At what biaxial strain in the (001) plane does the mean nearest-neighbour distance of Li5PS4Cl2 (Amm2) come to 2.2230 Å? A result within 0.0002 Å is accepted, and each run is made with r2SCAN in VASP. It is assumed that runs are possible at -1, -0.5, 0, +0.5 and +1 % and at no other settings.

A starting value of 2.2190 Å is obtained at 0 %.

It is known that stretching a crystal usually moves its atoms apart. With the current value too low, the setting is therefore moved to +0.5 %, and 2.2227 Å is obtained.

The last step went in the right direction but not far enough, so the setting is moved further, to +1 %. This gives 2.2236 Å.

The target 2.2230 Å lies between the results for the neighbouring settings +0.5 % and +1 %, but neither result falls within the tolerance. The closest is obtained with +0.5 %, namely 2.2227 Å. A straight line between the two results reaches the target at about +0.67 %.